### Adjusting strain along [0001] under uniaxial stress to reach a set density for GaInAsN (P3m1)

The aim is to find the strain along [0001] under uniaxial stress at which the density of GaInAsN (P3m1) comes to 5.89 g/cm³, within 0.01 g/cm³, using PET-MAD-S 1.6 calculations in UPET 0.3.1. Calculations can be carried out only at the following settings: 0, +1, +2 and +3 %.

The search starts at 0 %, which gives 5.99 g/cm³. Because stretching a crystal usually lowers its density, a value that is too high indicates which side to search next. The choice is +2 %, giving 5.92 g/cm³.

A straight line through the last two runs reaches the target at about +2.9 %. The nearest available setting is +3 %, which gives 5.89 g/cm³. This is within the tolerance of the target, and the search ends.